We determine the pressure at which Se2C (P4_2/mnm) has a volume per atom of 26.354 Å³. The tolerance is 0.600 Å³. Calculations use HSE06+D3 as implemented in VASP. Calculations are available only at 0, 1, 2, 3 and 4 GPa.

The first run, at 0 GPa, gives 35.693 Å³. The result to date is too high. The next step follows from the fact that pressure lowers the volume per atom. Setting 1 GPa gives 29.164 Å³. We are moving in the right direction. The step was too small, so we try 2 GPa. The result is 26.451 Å³. This agrees with the target within the tolerance, and the search ends.

The full sequence of runs is summarized below.

| pressure (GPa) | volume per atom (Å³) |
|---|---|
| 0 | 35.693 |
| 1 | 29.164 |
| 2 | 26.451 |